Searching over the share of Be replaced by Zn for a target lattice parameter a in BeCu (CsCl type)

For BeCu (CsCl type), which share of Be replaced by Zn gives a lattice parameter a of 3.77 Å, to within 0.02 Å? Calculations with PET-OMAD-S, run in UPET 0.3.1, will tell us. Calculations are possible at 0, 33.3, 66.7 and 100 %, but not at any setting in between.

Starting at 100 %, we obtain 4.11 Å. At the extreme setting the value is too high. With no setting further out to try, the search has to continue on the opposite side, and 66.7 % is the next candidate. Its result is 4.01 Å. The direction was right but the step too short, so we continue to 33.3 %, which gives 3.88 Å. From a straight line through the two most recent points, the target lies near 5 %. At 0 %, the nearest available setting, the result is 3.77 Å. This result is close enough to the target, so no further runs are needed.